The aim of this experiment is to find the pressure at which BaSe (rock salt) has a volume per atom of 36.1 Å³, with a tolerance of 0.1 Å³. The runs use PBE in GPAW 26.7.0. Within this protocol, a run can be made at each of 0, 0.5, 1 and 1.5 GPa, and at no setting outside this list.

Run 1 is made at 0 GPa. It gives 37.1 Å³. The present result is too high, and pressure lowers the volume per atom. This points to 0.5 GPa as the next setting. There the value comes out at 36.6 Å³.

A straight line through the last two runs reaches the target at about 1.00 GPa. The nearest available setting is 1 GPa, which gives 36.1 Å³. The deviation from the target is now within the tolerance. The search therefore ends after three runs.